Using VASP and PBE, we search for the share of S replaced by Se at which CdZnS2 (P-4m2) reaches a lattice parameter c of 6.024 Å within 0.010 Å. Calculations are available only at the following settings: 0, 25, 50, 75 and 100 %.

We begin at 0 % and obtain 5.749 Å. Our first choice was an extreme setting, and it produced a value that is too low. Only one side of the range is left to search. Running 50 % gives 5.881 Å.

The last step helped but did not go far enough. At 75 % the result is 5.952 Å. Moving further in the same direction, to 100 %, we obtain 6.024 Å. This is within the tolerance, so the search ends.